Lattice parameter c of Cd4TeS3 (Pmm2) as a function of share of S replaced by Se

The target is a lattice parameter c of 6.05 Å for Cd4TeS3 (Pmm2), within 0.01 Å. The setting to vary is the share of S replaced by Se. Each run uses PBE in GPAW. Runs are possible only at 0, 33.3, 66.7 and 100 %.

We begin at 66.7 % and get 6.19 Å. This is above the target. With only one run, the direction is unclear. So we also run at 33.3 %. The result is 6.12 Å. The value moved toward the target but did not reach it. A run further on, at 0 %, gives 6.06 Å. That is close enough. The search took three runs.